### Looking among crystals that contain phosphorus for one with the wanted effective hole mass

The task is to pick out, from 11 crystals that contain phosphorus, a crystal whose effective hole mass is 0.527 mₑ within 0.030 mₑ. Each candidate is calculated in turn with PBEsol, using Quantum ESPRESSO.

The table below lists the band gap for each candidate, taken from earlier calculations.

| candidate | band gap (eV) |
|---|---|
| Al4GaP5 (Imm2) | 1.450 |
| Li9P2N (R-3m) | 0.945 |
| Zn2GaPN4 (I-4) | 2.455 |
| Ga3InP4 (R3m) | 1.011 |
| AlGa4As4P (Imm2) | 0.888 |
| ScGaAsP (R3m) | 0.689 |
| Ga6PN5 (P31m) | 1.317 |
| Al5In3P8 (P3m1) | 1.123 |
| Al2Ga6AsP7 (P3m1) | 1.168 |
| AlGa4As4P (I-4m2) | 0.907 |
| Al4SbAs2P (P-42m) | 0.537 |

For crystals that contain phosphorus, earlier results suggest that the band gap and the effective hole mass mostly rise together: a larger band gap tends to mean a larger effective hole mass. I chose the candidates with this in mind.

First came AlGa4As4P (Imm2). Its effective hole mass came out at 0.137 mₑ. Too low, so the search moved to a larger band gap. The next candidate, Al4GaP5 with 1.450 eV, gave 0.314 mₑ. That is too low, so the next candidate has a larger band gap: Zn2GaPN4, with 2.455 eV. It gave 0.998 mₑ. After three runs, the search has come up empty. Going by the results so far and the rule we used to steer it, the crystal we want should have a band gap between 1.450 eV and 2.455 eV, but none of the remaining candidates falls in that range. The closest we got was Al4GaP5, at 0.314 mₑ.